**Worked example: the pressure at which CuSbSeO (R3m) reaches a given lattice parameter a**

We wish to know the pressure at which the lattice parameter a of CuSbSeO (R3m) comes to 3.9807 Å, give or take 0.0040 Å. Calculations with PBE+D4, carried out in CP2K, will settle the question. The settings at which a run can be made are 0, 2, 4 and 8 GPa, and none besides.

A first calculation at 0 GPa yields 4.0032 Å.
Our value is too high at this stage. Since pressure usually shortens the lattice parameters, the next setting to try is 4 GPa, and it gives 3.9581 Å.
A linear estimate from the last two runs puts the target at roughly 2.0 GPa. The nearest setting we can use is 2 GPa, and there the result is 3.9795 Å.
So 2 GPa is the answer, since it gives 3.9795 Å. This took three runs.